## Selection of a crystal from films with (001) faces by its ionisation energy

Using LDA in GPAW, we compute the ionisation energy of 12 films with (001) faces one by one until a candidate reaches 7.088 eV within 0.100 eV. A preceding relaxation with r2SCAN provides the crystal structures used here. For each candidate, the band gap is known from earlier calculations, as the following table shows.

```
candidate,crystal structure,film,band gap (eV)
CaCl2(001),Pnnm,10.3 Å,4.79
BaTeO3(001),P2_1/m,6.8 Å,3.66
SiGeO4(001),P-42_1m,16.8 Å,0.86
NaHS(001),P2_1/m,11.6 Å,2.96
Pb2TeSe(001),C2/m,21.8 Å,0.50
CsClO4(001),F-43m,8.1 Å,5.53
AgCl(001),rock salt,11.1 Å,0.82
PbSe(001),rock salt,9.4 Å,0.74
TiO2(001),Pbcn,7.3 Å,2.10
Si3Sn(001),Cmcm,"8.0 Å, H-capped",1.10
MgHf2O5(001),Cmcm,10.4 Å,3.58
PbF2(001),Pnma,15.3 Å,4.18
```

We select candidates using earlier results for films with (001) faces, in which a larger band gap mostly accompanies a higher ionisation energy.

Our first calculation, for NaHS(001), gives 5.457 eV.

The value falls short of the target. We therefore choose CsClO4(001), whose band gap is larger at 5.53 eV, and obtain 7.332 eV.

A linear estimate from the last two results places the target near a band gap of 5.20 eV. The nearest remaining candidate, CaCl2(001) with 4.79 eV, yields 6.946 eV.

The results to date and the search rule narrow the band gap of the wanted crystal to the range from 4.79 eV to 5.53 eV. No candidate that we have not yet tried falls within it, so the search stops after three runs. The closest value comes from CaCl2(001), at 6.946 eV.